Using GPAW with PBE+D3(BJ), we look for the biaxial strain in the (0001) plane at which the volume per atom of NbWSe4 (P-6m2) comes to 21.478 Å³, to within 0.080 Å³. At settings other than 0, +1.2, +2.4 and +3.6 %, no runs can be done.

The search begins at +3.6 %, with a result of 21.630 Å³.

The value so far is too high. Since stretching a crystal usually gives it more volume, the next run moves to +1.2 %, which gives 20.828 Å³.

Results at +1.2 % and +3.6 % lie on either side of the target. At +2.4 %, between them, the value is 21.231 Å³.

No setting meets the tolerance. The neighbouring settings +2.4 % and +3.6 % bracket the target of 21.478 Å³, but neither result lies close enough. Closest is +3.6 %, at 21.630 Å³. A straight line between the two results reaches the target at about +3.1 %.